Matching a specified band gap among crystals of space group F-43m that contain oxygen

Target: band gap of 3.4 eV, tolerance 0.1 eV. Candidates: 8 crystals of space group F-43m that contain oxygen. Method: PBE+U. Program: VASP 6.6.1. Calculations are made one candidate at a time. Structures used in these calculations had been relaxed with PBEsol. The mean atomic mass of each candidate is already known and is listed below.

```
candidate   mean atomic mass (u)
KEuHfWO6                   64.94
TiNi4SiO8                  31.34
TiZn4SiO8                  33.25
KEuHfMoO6                  56.15
BaNaHfBiO6                 64.38
BaNaZrBiO6                 55.65
BaNaTiBiO6                 51.32
KEuHfNbO6                  55.84
```

Among crystals of space group F-43m that contain oxygen, a higher mean atomic mass has mostly gone with a smaller band gap in earlier results. The next candidate is chosen on this basis.

Starting with BaNaHfBiO6, the calculation yields a band gap of 1.5 eV. Below target. Selecting a lower mean atomic mass: BaNaTiBiO6, mean atomic mass 51.32 u, result 0.8 eV. The value for BaNaTiBiO6 deviates from the trend expected from its mean atomic mass. Factors other than mean atomic mass evidently contribute. The search goes on. To raise the result, TiNi4SiO8 is chosen, whose mean atomic mass is lower (31.34 u). Its value is 3.4 eV. This is the crystal that was looked for. No further candidates are examined.